At which pressure does the density of Re (hcp) come to 20.72 g/cm³? The answer is found by calculations with LAK in VASP. A deviation of up to 0.02 g/cm³ is accepted. Calculations are restricted to the settings 0, 2, 4, 6 and 8 GPa.

The first run is at 4 GPa. It gives 20.84 g/cm³.

The value so far is too high. Since pressure raises the density, the next setting is taken from the side this points to. That setting is 2 GPa. It gives 20.73 g/cm³.

This value lies within the tolerance. The search is complete after two runs.